The biaxial strain in the (0001) plane required for a target density of Ti2AlC (P6_3/mmc)

The task is to find the biaxial strain in the (0001) plane at which Ti2AlC (P6_3/mmc) has a density of 3.920 g/cm³, within 0.008 g/cm³, using SevenNet-l3i5 in SevenNet. Calculations are available only at the following settings: -1.5, -0.75, 0, +0.75 and +1.5 %.

The search begins at 0 %, with a result of 3.998 g/cm³. The value so far is too high. Since stretching a crystal usually lowers its density, the next run uses +0.75 %, which gives 3.956 g/cm³.

By a linear estimate, the target lies at about +1.39 %. The next run uses the nearest available setting, +1.5 %, and gives 3.916 g/cm³. The target of 3.920 g/cm³ is thus met within the tolerance, and the search stops here.